### Si (diamond): the thickness of a hydrogen-capped film with (001) faces that gives a chosen ionisation energy

The question here is the thickness of a hydrogen-capped film with (001) faces at which the ionisation energy of Si (diamond) comes to 5.4 eV, within 0.1 eV. It is answered by calculations with LDA in CP2K 2026.2. Calculations can be done at 5.4, 8.2, 10.9 and 13.6 Å and at no other setting.

The search begins at 8.2 Å, with a result of 5.2 eV. With the value too low and the direction unknown after one run, the next run is at 13.6 Å. It yields 5.0 eV. The wrong direction was taken in the last step, so 5.4 Å, on the other side, is tried next. It yields 5.4 eV. With this value the target of 5.4 eV is met, and no further run is needed.